**Matching a wanted formation energy within crystals that contain aluminium: a computational search**

Which of 15 crystals that contain aluminium has a formation energy of −1.96 eV/atom, within 0.08 eV/atom? We calculate the formation energy one candidate at a time with PBE in CP2K.

Earlier calculations provide the following volumes per atom for the candidates.

| candidate | volume per atom (Å³) |
|---|---|
| AlCuMo2O8 (P2) | 10.637 |
| MgTiAl2N4 (P-6m2) | 11.115 |
| Al4GaP5 (R3m) | 20.944 |
| Ta4Al3Ru (Im-3m) | 16.434 |
| TiAl3 (Cu3Au type) | 15.747 |
| AlGa2SbN4 (P-42m) | 13.344 |
| Al3Ni3Ru2 (Pmm2) | 12.728 |
| GaAlSb2 (Ima2) | 30.403 |
| AlGaSbAs (P3m1) | 27.148 |
| LuScAl2O6 (P-3m1) | 11.090 |
| MgAlCuAs2 (Pmmm) | 22.823 |
| SrAl2Ge2 (P-3m1) | 23.846 |
| Al2GaInO6 (P-6m2) | 11.347 |
| AlBSb2 (R3m) | 24.437 |
| Sc2AlN3 (R3) | 12.581 |

Among crystals that contain aluminium, a larger volume per atom has mostly gone with a higher formation energy in earlier results. We use this to pick candidates.

1. Starting with AlGaSbAs, we obtain a formation energy of −0.23 eV/atom.
2. The result is above the target. Next is TiAl3, with a smaller volume per atom of 15.747 Å³, giving −0.39 eV/atom.
3. The value is above the target. The next candidate should have a smaller volume per atom. AlCuMo2O8 has 10.637 Å³, and it gives −1.90 eV/atom.

This crystal is the one we were looking for, and the search ends here after three runs.